## Biaxial strain in the (001) plane required for a target density in Zr2CN (P4/mmm)

Target: a density of 7.02 g/cm³ for Zr2CN (P4/mmm), within 0.02 g/cm³. Variable: biaxial strain in the (001) plane. Method: SevenNet-l3i5 in SevenNet. The available settings are limited to -2.4, -1.2, 0, +1.2 and +2.4 %.

The first run, at +1.2 %, gives 6.66 g/cm³.

The result so far is too low, and stretching a crystal usually lowers its density. This points to 0 %, which gives 6.77 g/cm³.

The last two runs, joined by a straight line, put the target near −2.7 %. The run at −2.4 %, the closest setting available, gives 7.02 g/cm³.

The result lies within tolerance. Total: three runs.